The task is to find, among 15 crystals of three elements, a crystal whose maximum zone-centre phonon frequency without LO shift is 1194.7 cm⁻¹, within 20.0 cm⁻¹. Each candidate is calculated in turn with PBEsol as implemented in the unnamed code. As a starting point, the table below gives the volume per atom of each candidate, taken from earlier calculations.

```
candidate,structure,volume per atom (Å³)
Ta3NbC4,Pm-3m,11.0
HfTaSi,Fmmm,16.8
Sc3AlC,Pm-3m,17.8
NiPd2Si6,I4/mmm,14.9
Pd3RuSi8,Pm-3m,15.4
ScAuO2,R-3m,13.5
Ta2SeS,P-6m2,16.0
HfGeSe4,I4_1/a,22.3
MnAl2Ir,P4/mmm,12.9
AlIn3N4,P-43m,14.1
AlGaSe3,R-3,20.8
SrNiGe3,I4mm,18.6
In4SeS3,Pm,23.8
CaCuN,P6_3/mmc,13.0
ScBN2,P3m1,9.7
```

Earlier results for crystals of three elements show that those with a larger volume per atom mostly have a lower maximum zone-centre phonon frequency without LO shift. This tendency guides the choice among the candidates. Starting with In4SeS3, we obtain a maximum zone-centre phonon frequency without LO shift of 307.6 cm⁻¹. This is too low, so a crystal with a smaller volume per atom comes next: ScBN2, whose volume per atom is 9.7 Å³. It gives 1180.9 cm⁻¹. No further crystals need to be examined, since this one meets the target within the tolerance.